The question here is at which pressure the band gap of MgZnO2 (R3m) reaches 2.284 eV, to within 0.007 eV. We answer it with rSCAN calculations in GPAW 26.7.0. Before these calculations, the structures had been relaxed with another method, PBEsol. Runs were not possible at arbitrary settings. We could use 0, 2, 4 and 8 GPa and no others.

Our first calculation is at 2 GPa. The result is 2.248 eV. The result lies below the target, but from a single run the right direction is unknown. A run at 0 GPa gives 2.209 eV. A linear estimate from the last two runs puts the target at roughly 3.8 GPa. The nearest setting available is 4 GPa, and the run there yields 2.285 eV. This result meets the target within the tolerance, so we stopped the search at this point.

The next table gathers the runs from this section in the sequence in which they were done.

```
pressure (GPa)  band gap (eV)
2                       2.248
0                       2.209
4                       2.285
```